For Ge2Bi2Te5 (Cm), the goal is a volume per atom of 30.2 Å³, with a tolerance of 0.1 Å³. The setting to vary is the biaxial strain in the (010) plane, and each run is a PBEsol calculation in VASP. The available runs cover -2, -1, 0, +1 and +2 % and nothing in between.

Starting from 0 %, the calculation gives 31.3 Å³.
So far the result is too high, and stretching a crystal usually gives it more volume. That points the search toward -2 %, where the value becomes 30.1 Å³.
This lies close enough to the target to end the search.